Finding the strain along [001] under uniaxial stress for a target density in Ba2HfPbO6 (P4/mmm)

The task is to find the strain along [001] under uniaxial stress that gives Ba2HfPbO6 (P4/mmm) a density of 8.383 g/cm³. The result may differ from the target by 0.010 g/cm³. Each run uses r2SCAN in VASP. We can run calculations at the following settings only: -2.4, -1.2, 0, +1.2 and +2.4 %.

At +1.2 %, the first run gives 8.274 g/cm³.

The current value is too low. From physics, stretching a crystal usually lowers its density. The search therefore moves to −1.2 %. This run gives 8.387 g/cm³.

That meets the target of 8.383 g/cm³. No further runs are needed.

If we interpolate between the runs, exactly 8.383 g/cm³ corresponds to about −1.12 %.